Which of 11 crystals that contain vanadium has a net spin moment per atom of 0.173 μB, within 0.005 μB? Runs with PBE+D3(BJ) in VASP 6.6.1 test one candidate at a time.

The density of states near the Fermi level of every candidate is known from earlier calculations:

| candidate | DOS within 0.2 eV of the Fermi level (states/eV per atom) |
|---|---|
| VSnSe2S2 (P3m1) | 0.39 |
| HfNbVS6 (P3m1) | 0.38 |
| VFeTe2S2 (Cm) | 0.51 |
| VTeS (P-3m1) | 0.61 |
| VCl3 (R-3) | 0.94 |
| VTe2 (CdI2 type) | 0.67 |
| ScVI6 (P-31m) | 0.77 |
| TiVTe2Se2 (Pm) | 0.55 |
| VPtSe4 (P2/m) | 0.50 |
| ZrVTe2S2 (P3m1) | 0.61 |
| HfVSe3S (P3m1) | 0.31 |

Among crystals that contain vanadium, a higher density of states near the Fermi level mostly goes with a larger net spin moment per atom, according to earlier results. We use this to choose the next candidate.

1. The first candidate, HfNbVS6, gives 0.115 μB.
2. Below the target. Next candidate: VPtSe4, with a higher density of states near the Fermi level of 0.50 states/eV per atom. Result: 0.206 μB.
3. This is too high. The next choice is VSnSe2S2, whose density of states near the Fermi level is lower, at 0.39 states/eV per atom. It gives 0.173 μB.

It matches 0.173 μB within the tolerance. The search ends with this crystal.